**Determination of the pressure that sets the mean nearest-neighbour distance of AlGaInN3 (Cmc2_1)**

Calculations with PBEsol in VASP determine which pressure brings the mean nearest-neighbour distance of AlGaInN3 (Cmc2_1) to 1.9189 Å, within 0.0020 Å. The available settings are restricted to 0, 2.5, 5 and 10 GPa.

Run 1 is made at 0 GPa. Result: 1.9357 Å. 5 GPa is chosen next because the value so far is too high and pressure usually brings the atoms closer together. It gives 1.9192 Å. That lies within the tolerance, so no further run is needed. Total: two runs.